The question is which biaxial strain in the (0001) plane brings the mean nearest-neighbour distance of Ge2Bi2Te5 (P-3m1) to 3.028 Å, within 0.001 Å. Calculations with rev-vdW-DF2 in VASP 6.6.1 answer it. Runs are possible only at -1.5, -1, -0.5 and 0 %.

First setting: −1 %. Result: 3.022 Å. So far the result is too low. Since stretching a crystal usually moves its atoms apart, the next setting is −0.5 %. It gave 3.028 Å. This matches the target within the tolerance. The search ends here.